## Setting the lattice parameter c of Zr4GeO10 (I4/mmm) through the choice of pressure

For Zr4GeO10 (I4/mmm), the pressure giving a lattice parameter c of 25.12 Å within 0.02 Å is located with PET-OMAD-S calculations in UPET 0.3.1. Runs exist for 0, 4, 8, 12 and 16 GPa and for no other setting.

Starting at 16 GPa, the result is 24.66 Å. The current value is too low, and pressure usually shortens the lattice parameters. Accordingly, 12 GPa is tried next and yields 24.76 Å. From a straight line through the last two results, the target lies at about −2.4 GPa. We run at 0 GPa, the nearest setting available, and obtain 25.12 Å. This is within tolerance of the target, and the search ends.